# Pressure and the band gap of Mg2FeH6 (Fm-3m)

Calculations with PBEsol, performed in Quantum ESPRESSO, are used to determine the pressure at which Mg2FeH6 (Fm-3m) attains a band gap of 1.885 eV, within 0.007 eV. Runs are restricted to the settings 0, 5, 10 and 20 GPa.

At 0 GPa, the first run yields 1.808 eV. The value from the first run was too low, and that run already used an extreme setting. So the search can only go one way. 5 GPa comes next and gives 1.847 eV. The straight line through the two most recent points crosses the target at about 9.9 GPa. A run at 10 GPa, the nearest available setting, gives 1.882 eV. This satisfies the tolerance. In total the search comprised three runs.